### Finding a wanted formation energy among crystals of space group Imm2 that contain sulfur

My question here is which of 13 crystals of space group Imm2 that contain sulfur reaches a formation energy of -0.17 eV/atom, with a tolerance of 0.04 eV/atom. I answered it by calculating candidates one after another with MACE-MPA-0+D3(BJ) in MACE 0.3.16. From earlier calculations, the mean nearest-neighbour distance of each candidate is already known. I list these values in the following table.

| candidate | mean nearest-neighbour distance (Å) |
|---|---|
| CdHg4Te4S | 2.73 |
| Mo2TeS3 | 2.46 |
| Mg2ZnCd2S5 | 2.43 |
| Li2Bi2SO3 | 2.25 |
| Na2Bi2SO3 | 2.34 |
| In2SeS2 | 2.53 |
| Ag2Bi2SO3 | 2.29 |
| LaSc3S6 | 2.53 |
| Zn4CdTe4S | 2.54 |
| Be4CdTe4S | 2.35 |
| Cd4Hg4Te3Se4S | 2.67 |
| WMo3S8 | 2.41 |
| Al2SeS2 | 2.30 |

Earlier results for crystals of space group Imm2 that contain sulfur show that those with a larger mean nearest-neighbour distance mostly have a higher formation energy. I use this to guide the choice of the next candidate.

The search starts with Al2SeS2. Its formation energy is -1.02 eV/atom.

The result is below the target. Moving to a larger mean nearest-neighbour distance, I took In2SeS2, at 2.53 Å, which gives -0.58 eV/atom.

Since the value falls short of the target, the next candidate should have a larger mean nearest-neighbour distance. I chose Cd4Hg4Te3Se4S (2.67 Å) and obtained -0.31 eV/atom.

This is too low, so I turned to a crystal with a larger mean nearest-neighbour distance: CdHg4Te4S, whose mean nearest-neighbour distance is 2.73 Å. It gives -0.18 eV/atom.

This is the crystal I was looking for, so the search ends here, after four runs.